Our aim is to find the strain along [100] under uniaxial stress at which Ta3SbO10 (Pm) has a transverse strain of -0.24 %, within 0.02 %. To this end we carry out a series of MACE-MPA-0 calculations in MACE 0.3.16. The calculations, however, can be carried out only at -1.6, -0.8, +0.8 and +1.6 %, so any answer has to come from among these settings.

At -1.6 %, the first calculation gives a value of 0.23 %. So far the result is too high. Physics tells us that a crystal that is stretched in one direction usually shrinks across it, and following that hint we move to +0.8 %, where the value comes out at -0.13 %.

If we draw a straight line through the last two results, it meets the target at roughly +1.53 %. We therefore run at +1.6 %, the closest setting available, and obtain -0.24 %. That falls within the tolerance, so no further runs are needed, and the search is complete after three runs.

It is helpful to see the whole sequence at once, so the table below gives each run described above in the order in which it was carried out.

```
strain (%),transverse strain (%)
-1.6,0.23
0.8,-0.13
1.6,-0.24
```